Picking one of the films that contain nitrogen by its ionisation energy

Here we ask which of 8 films that contain nitrogen comes within 0.1 eV of an ionisation energy of 5.7 eV. Calculations with PBE in Quantum ESPRESSO are run for one candidate after another. Earlier calculations provide the mean nearest-neighbour distance of every candidate, as listed here.

```
candidate       crystal structure    film  mean nearest-neighbour distance (Å)
ScN(001)                rock salt  13.5 Å                                2.211
Ga3AsPN(11-20)               P3m1   3.7 Å                                2.122
Lu2Sc3N5(010)                Immm   9.2 Å                                2.222
CdGeN2(11-20)                 R3m  10.0 Å                                1.926
CdSiSbN(11-20)               P3m1   7.8 Å                                2.034
MgSiN2(100)                Pna2_1   5.3 Å                                1.751
BN(10-10)                wurtzite   6.6 Å                                1.423
HfAlN2F(11-20)              P-6m2   6.6 Å                                1.839
```

Earlier results for films that contain nitrogen show that those with a larger mean nearest-neighbour distance mostly have a lower ionisation energy. We use this to guide the choice among the candidates.

The first candidate is ScN(001), and its ionisation energy comes out at 3.6 eV. That is too low, so next we take a crystal with a smaller mean nearest-neighbour distance: BN(10-10), whose mean nearest-neighbour distance is 1.423 Å. It gives 5.8 eV. This is the crystal we were looking for.